## Target net spin moment per atom: a search through crystals of space group Fm-3m

Which of 9 crystals of space group Fm-3m reaches a net spin moment per atom of 0.20 μB? A deviation of up to 0.04 μB is accepted. The candidates are calculated one after the other, using WC in FLEUR MaX-R8.1. The geometries come from a prior relaxation with PBE. Earlier calculations give the density of states near the Fermi level for every candidate. The table lists them.

| candidate | DOS within 0.2 eV of the Fermi level (states/eV per atom) |
|---|---|
| Ba2TaRuO6 | 0.4 |
| Ni7Pd | 1.7 |
| Sr2OsGeO6 | 0.4 |
| Ba2CaOsO6 | 0.5 |
| Fe3Si | 0.8 |
| AlFe3 | 0.9 |
| Sr2ZnReO6 | 0.4 |
| FeNi7 | 1.2 |
| Mg7V | 0.8 |

Earlier results for crystals of space group Fm-3m show a trend. Those with a higher density of states near the Fermi level mostly have a larger net spin moment per atom. This guides the choice of candidates.

Run 1: AlFe3. Result: 1.49 μB. Too high. The next pick is Ba2TaRuO6, whose density of states near the Fermi level is lower, at 0.4 states/eV per atom. It gives 0.10 μB. Too low. The next pick is Ba2CaOsO6, whose density of states near the Fermi level is higher, at 0.5 states/eV per atom. It gives 0.18 μB. The calculation for Ba2CaOsO6 gives 0.18 μB. The target is met after three runs.